We wanted to find the pressure at which the mean nearest-neighbour distance of HfRh3 (Cu3Au type) came to 2.7959 Å, within 0.0020 Å, and answered this with RPBE calculations in GPAW. Runs could be carried out only at 0, 4, 8 and 12 GPa, so the search was restricted to these settings.

We began at 8 GPa and obtained 2.7794 Å.

At this stage the value was too low. It is known that pressure usually brings the atoms closer together. The search therefore continued with 0 GPa, and the result was 2.8131 Å.

The linear estimate from the last two runs was about 4.1 GPa. The closest setting available was 4 GPa, and it gave 2.7955 Å.

This fell within the tolerance, so the search was complete after three runs.